The aim is a density of 4.545 g/cm³, within 0.400 g/cm³, among 12 crystals of space group P4/mmm that contain nitrogen. Each candidate gets its own PBEsol calculation in VASP. Candidates and their known mean atomic mass:

\begin{tabular}{lr}
\hline
candidate & mean atomic mass (u) \\
\hline
MnFe3N & 47.3 \\
YSc5N6 & 33.1 \\
Zr2In2CN3 & 58.3 \\
TiGaN2 & 36.4 \\
HfWCN & 97.1 \\
CsMg4AsN2 & 41.6 \\
YScAl2N4 & 30.5 \\
Hf5TiN6 & 85.4 \\
Cr2CN & 32.5 \\
CaMg2PN & 26.7 \\
NbMoN2 & 54.2 \\
TiWCN & 64.4 \\
\hline
\end{tabular}

Previous data on crystals of space group P4/mmm that contain nitrogen link a higher mean atomic mass to a higher density in most cases, and that steers which candidate comes next. The search starts with Hf5TiN6, whose density comes out at 12.826 g/cm³. Too high. Next is TiGaN2, which has a lower mean atomic mass (36.4 u), giving 6.311 g/cm³. The result lies above the target, so the search moves to a lower mean atomic mass. CaMg2PN, at 26.7 u, gives 2.714 g/cm³. A linear estimate from the last two results places the target near a mean atomic mass of 31.6 u. The closest remaining candidate is Cr2CN (32.5 u), which gives 6.446 g/cm³. The two most recent results, joined by a straight line, point to a mean atomic mass of roughly 29.5 u. YScAl2N4, with 30.5 u, is the nearest remaining candidate, and its calculation gave 4.612 g/cm³. This is the crystal we were looking for, so the search stops here.